The question here is at which strain along [010] under uniaxial stress the density of FeSe2 (Pnnm) reaches 7.19 g/cm³, within 0.01 g/cm³. We answer it with PET-OMat-S calculations in UPET. Only the following settings are available for runs: -1.2, 0, +1.2 and +2.4 %.

Our first setting is +1.2 %, which gives 7.08 g/cm³. We know that stretching a crystal usually lowers its density. With the current value too low, the workflow steps to 0 % and obtains 7.13 g/cm³.

The last two results, joined by a straight line, point to about −1.4 %. Running at the nearest available setting, −1.2 %, gives 7.19 g/cm³. Since the value is within the tolerance, the workflow stops at this point.